We look for a crystal with a band gap of 4.373 eV, give or take 0.200 eV, among 16 crystals that contain indium. The calculations use HSE06 in the unnamed code and are done for one candidate at a time. The crystal structures used here had been relaxed beforehand with PBE. For each candidate, the mean atomic mass is known in advance. It is listed here.

| candidate | structure | mean atomic mass (u) |
|---|---|---|
| ScAlIn2N4 | P2/m | 45 |
| ScInN2 | P4/nmm | 47 |
| Y2Sc2InN5 | C2/m | 45 |
| GaInBAs3 | P3m1 | 70 |
| AlIn2Sb3 | P3m1 | 104 |
| Sc3InO6 | R-3 | 35 |
| Al3InO6 | R-3 | 29 |
| Sc4In3N7 | C2/m | 44 |
| Al2GaInSb4 | P-4m2 | 91 |
| Sc2GaInN4 | P3m1 | 41 |
| Y2Sc3In3N8 | Cmm2 | 48 |
| GaInAsP | R3m | 73 |
| In4CdAs4S | R3m | 90 |
| Lu4NbInO10 | Cc | 67 |
| GaIn2As2N | Imm2 | 77 |
| Al5InN6 | P31m | 28 |

For crystals that contain indium, earlier results suggest that the band gap tends to be smaller when the mean atomic mass is higher. We let this guide the search.

We start with ScAlIn2N4. The calculation gives 1.857 eV.

This is too low, so we turn to a crystal with a lower mean atomic mass: Al5InN6, with 28 u. It gives 4.198 eV.

Since this crystal meets the target, the search is finished after two runs.